## On the dependence of the minimum direct gap of Cd4SeS3 (Cm) on biaxial strain in the (001) plane

The question taken up next concerns Cd4SeS3 (Cm): which biaxial strain in the (001) plane gives it a minimum direct gap of 0.86 eV, to within 0.01 eV? It is settled by calculations with PBE in GPAW. Calculations are available at -4.5, -3, -1.5 and 0 % and at no other settings.

A first calculation is made at -3 % and returns 0.80 eV. This is too low. Since a single run does not show in which direction to move, a second run is made at -1.5 %. It gives 0.84 eV. The change was right in direction but too small. A run at 0 %, further along, yields 0.86 eV. Since this falls within the tolerance, the search is complete.